Which pressure gives V2Se5 (I4/mmm) a lattice parameter c of 9.0991 Å, within 0.1000 Å, is the question here, and calculations with r2SCAN in VASP 6.6.1 settle it. We restrict the runs to 0, 2, 4 and 6 GPa, and no intermediate settings are computed.

We begin at 2 GPa and obtain 11.1303 Å.

The current result is too high, and pressure usually shortens the lattice parameters. The next run therefore uses 6 GPa and yields 9.1127 Å.

This is within the tolerance of the target value, so the search ends.